Locating a required maximum atomic spin moment among crystals of space group Cmcm

The question is which of 9 crystals of space group Cmcm has a maximum atomic spin moment of 3.7 μB, within 0.2 μB. The maximum atomic spin moment is calculated for one candidate at a time with PBE+U in VASP. The volume per atom of each candidate is known from earlier calculations and is listed below.

| candidate | volume per atom (Å³) |
|---|---|
| GdTl4Ni | 24.68 |
| Eu3VB7 | 12.84 |
| EuAu5Si3 | 20.17 |
| K3MnCuO4 | 17.93 |
| HfNiAgF7 | 14.04 |
| SrCrGe2O7 | 14.42 |
| NaVSiO4 | 11.13 |
| ZrFe2O5 | 12.76 |
| KNa2Mn2O4 | 15.93 |

Among crystals of space group Cmcm, earlier results indicate that a larger volume per atom mostly goes with a larger maximum atomic spin moment. The search uses this as a guide.

The first crystal taken up is SrCrGe2O7, and its maximum atomic spin moment is found to be 2.1 μB. This is below the target, so a crystal with a larger volume per atom is taken next. The choice is K3MnCuO4, whose volume per atom is 17.93 Å³, and it gives 3.8 μB. This lies within the tolerance, and the crystal is accordingly the one being looked for.